**Matching a prescribed density of states near the Fermi level within a set of crystals that contain tantalum**

Which of 12 crystals that contain tantalum has a density of states near the Fermi level of 0.802 states/eV per atom, within 0.020 states/eV per atom? We calculate density of states near the Fermi level for one candidate at a time, at the r2SCAN level with VASP 6.6.1. Prior to these calculations, the geometries were relaxed using LDA.

For every candidate, mean atomic mass is known in advance:

| candidate | structure | mean atomic mass (u) |
|---|---|---|
| TiTaW2 | Cmm2 | 149.1 |
| TaNb4N5 | R-3m | 62.3 |
| Ta2Nb2SiC3 | R3m | 76.5 |
| Ta2Nb2Bi3As | C2 | 156.2 |
| TaCuIr3W | R3m | 167.5 |
| TaNbCo6 | P4/mmm | 78.4 |
| TaCuWMo3 | R3m | 119.4 |
| TiTa2NbC4 | Cmmm | 68.8 |
| TaMnAlNi | F-43m | 80.4 |
| Ba2TaFeO6 | P4/mmm | 60.7 |
| TaCu2BrN2 | P-6m2 | 69.3 |
| TaMoSi3Ge | P4mm | 72.3 |

Among crystals that contain tantalum, a higher mean atomic mass has mostly gone with a higher density of states near the Fermi level in earlier results. The choice of candidates follows this trend.

Starting with Ba2TaFeO6 yields 0.140 states/eV per atom.

Next is Ta2Nb2Bi3As, whose mean atomic mass of 156.2 u is higher. Its result is 0.257 states/eV per atom.

A higher mean atomic mass is needed, and TaCuIr3W (167.5 u) is calculated next, returning 0.808 states/eV per atom.

This crystal is the one sought, and the search ends after three runs.